The formation energy of crystals that contain arsenic and selection of a candidate with the target value

The aim was to find which of 10 crystals that contain arsenic has a formation energy of -0.42 eV/atom to within 0.02 eV/atom. Candidates were calculated one after another with SevenNet 0.13.0 at the SevenNet-0 level. The volume per atom of each candidate, as known from earlier calculations, is listed in the following table.

| candidate | structure | volume per atom (Å³) |
|---|---|---|
| Ta5As6 | P6_3/mcm | 18.103 |
| GaIn4Sb3As2 | Cm | 32.318 |
| Al2Ga2As3P | R3m | 22.893 |
| Al4Ga2As4PN | C222 | 20.254 |
| In4Sb2AsP | Pc | 32.169 |
| Al4SbAs3 | P-43m | 24.953 |
| Al6Sb5As | P3m1 | 29.056 |
| TaNbAsP | Pm | 17.009 |
| Ba2Pd4BiAs3 | I4mm | 24.997 |
| AlTlAsP | P3m1 | 26.241 |

Among crystals that contain arsenic, a larger volume per atom has been found in earlier results to go mostly with a higher formation energy, and the selection was guided accordingly.

1. The search was started with GaIn4Sb3As2, giving -0.16 eV/atom.
2. A crystal with a smaller volume per atom was required, since the result was too high. For AlTlAsP, with 26.241 Å³, the calculation yielded -0.16 eV/atom.
3. Since the value exceeded the target, Ta5As6, with a smaller volume per atom of 18.103 Å³, was calculated next, yielding -0.42 eV/atom.

Since this result lies within the tolerance, the search was concluded with this crystal.